# Finding the biaxial strain in the (001) plane for a target density in Ca2ZnN2 (I4/mmm)

At which biaxial strain in the (001) plane does the density of Ca2ZnN2 (I4/mmm) come to 3.547 g/cm³, within 0.007 g/cm³? This is answered with calculations in CP2K 2026.2, using PBE. Calculations are available only at -0.8, 0, +0.8 and +1.6 %.

A first calculation at 0 % yields 3.501 g/cm³. At this point the value is too low. The relevant fact is that stretching a crystal usually lowers its density. This points to -0.8 % as the next setting. The run gives 3.548 g/cm³. This value is close enough to 3.547 g/cm³. The search ends after two runs. Exactly 3.547 g/cm³ would lie at about -0.783 %. This follows from interpolating between the runs.